We want to know the strain along [0001] under uniaxial stress at which CoPd (R-3m) has a mean nearest-neighbour distance of 2.618 Å, to within 0.001 Å. The runs below were done with MEAM in LAMMPS 22 Jul 2025. Calculations are available only at the following settings: 0, +0.75, +1.5 and +2.25 %.

A first calculation at +2.25 % yields 2.647 Å. The value so far is too high. Since stretching a crystal usually moves its atoms apart, the next run moves to +1.5 %, which gives 2.637 Å. A linear estimate from the last two runs puts the target near +0.07 %. We use the closest available setting, 0 %, and get 2.618 Å. That is close enough to the target of 2.618 Å, and the search ends after three runs.